This section determines the pressure for which the change in volume per atom of B2PN (Cmm2) is −5.3 % within 0.4 %. All runs use PET-OMAD-S+D3(BJ) in UPET 0.3.1. Runs are available at 1.5, 3, 4.5 and 6 GPa and at no intermediate or further settings.

The run at 4.5 GPa is the first and gives −11.7 %.

This is too low. Since one run does not show which direction to go, a second run is made at 1.5 GPa. It gives −5.3 %. The result is within the tolerance, which ends the search. In total, two runs were needed.